The 11 candidates are films that contain scandium, and the aim is a minimum direct gap of 1.23 eV within 0.08 eV. Calculations use PBE in VASP 6.6.1, one candidate per run. The candidates and their mean nearest-neighbour distance, taken from earlier calculations:

\begin{tabular}{lrrr}
\hline
candidate & crystal structure & film & mean nearest-neighbour distance (Å) \\
\hline
ScGaO3(001) & C2/m & 17.6 Å & 1.90 \\
ScInO3(11-20) & R3c & 10.9 Å & 2.07 \\
Sc2GeTe3Se(100) & Imm2 & 8.7 Å & 2.71 \\
ScInCdO4(11-20) & R3m & 3.5 Å & 2.07 \\
YSc4N5(001) & I4/m & 6.9 Å & 2.22 \\
YScAlN3(001) & – & 13 Å, Y at the surface & 2.10 \\
Y2ScAlN4(11-20) & R3m & 4.9 Å & 2.11 \\
ScTaO4(100) & Cmmm & 13.4 Å & 1.93 \\
ScCuTe2(11-20) & P3m1 & 6.3 Å & 2.66 \\
ScAl2Ga3N6(10-10) & P31m & 14.6 Å & 1.91 \\
Sc3AlInN5(010) & Imm2 & 9.0 Å & 2.17 \\
\hline
\end{tabular}

Earlier results for films that contain scandium show that those with a larger mean nearest-neighbour distance mostly have a smaller minimum direct gap. This was used to guide the choice.

The first candidate is ScAl2Ga3N6(10-10), with a minimum direct gap of 2.21 eV. The value lies above the target. A larger mean nearest-neighbour distance is therefore sought, and YSc4N5(001), at 2.22 Å, gives 0.24 eV. To bring the result up, ScTaO4(100) is calculated next, with a smaller mean nearest-neighbour distance of 1.93 Å. It gives 1.60 eV. Since the last value exceeds the target, a candidate with a larger mean nearest-neighbour distance is chosen. ScInO3(11-20) (2.07 Å) gives 1.97 eV. The rule of thumb fails for ScInO3(11-20): its result lies further from the target. The mean nearest-neighbour distance therefore does not decide alone. More candidates follow. Since the last value exceeds the target, a candidate with a larger mean nearest-neighbour distance is chosen. Sc3AlInN5(010) (2.17 Å) gives 1.19 eV. With this, a crystal matching the target of 1.23 eV is identified. The search ends here.